The aim is to find the strain along [111] under uniaxial stress at which Li2Te (antifluorite) has a phonon-limited hole mobility at 300 K along the stress of 53.7 cm²/(V s), to within 2.0 cm²/(V s). I use PBEsol in Quantum ESPRESSO. The mobility also draws on other calculations: HSE06 bands from VASP, and GGA electron–phonon couplings from Quantum ESPRESSO. Available settings: -0.5, 0, +0.5 and +1 %. Calculations at other settings are not possible.

My first run is at 0 %. It gives 48.5 cm²/(V s).

The value falls short of the target. With only one run I cannot tell which way to go, so I try -0.5 %, which gives 60.1 cm²/(V s). I stop here without a hit. The target, 53.7 cm²/(V s), falls between the results for the adjacent settings -0.5 % and 0 %, and neither result is close enough. I record 0 % as the closest, with 48.5 cm²/(V s), and a linear estimate of about -0.22 % for the point where 53.7 cm²/(V s) would be reached.